## Choosing among crystals of two elements by maximum zone-centre phonon frequency without LO shift

We search 17 crystals of two elements for a maximum zone-centre phonon frequency without LO shift of 151 cm⁻¹, with a tolerance of 20 cm⁻¹, calculating one candidate at a time with PW91 in Quantum ESPRESSO. For every candidate, the mean atomic mass is already known and is given in the following table.

| candidate | mean atomic mass (u) |
|---|---|
| MgAg (CsCl type) | 66.1 |
| TiN (rock salt) | 30.9 |
| TiC (rock salt) | 29.9 |
| CdAg (CsCl type) | 110.1 |
| TiO2 (P4_2/mnm) | 26.6 |
| HfC (zinc blende) | 95.3 |
| ScAg (CsCl type) | 76.4 |
| LiAg (CsCl type) | 57.4 |
| SrTl (CsCl type) | 146.0 |
| ScRu (CsCl type) | 73.0 |
| CdSe (wurtzite) | 95.7 |
| YAs (rock salt) | 81.9 |
| ScN (rock salt) | 29.5 |
| ZnO (rock salt) | 40.7 |
| YP (rock salt) | 59.9 |
| PtS (P4_2/mmc) | 113.6 |
| HfC (rock salt) | 95.3 |

Previous work on crystals of two elements shows that a higher mean atomic mass mostly comes with a lower maximum zone-centre phonon frequency without LO shift, which gives us a sensible order in which to try the candidates. The first candidate is TiC, whose maximum zone-centre phonon frequency without LO shift comes out at 509 cm⁻¹. The result is above the target, so we move to a crystal with a higher mean atomic mass. We choose CdSe (95.7 u), which gives 176 cm⁻¹. This is too high, so the next candidate should have a higher mean atomic mass: CdAg, with 110.1 u. It gives 141 cm⁻¹. This is the crystal we were looking for, so the search stops here.